The aim is to find the biaxial strain in the (001) plane that brings the mean nearest-neighbour distance of Ge2SnN4 (Imma) to 1.9676 Å, within 0.0010 Å. This is done by a sequence of calculations with PBEsol in the unnamed code. The settings open to calculation are restricted to -2, -1, 0, +1 and +2 %.

At 0 %, the first run yields 1.9609 Å. Because the current result is too low and stretching a crystal usually moves its atoms apart, the search proceeds to +1 %. The value found there is 1.9673 Å. The tolerance is thereby met, and no further runs are needed.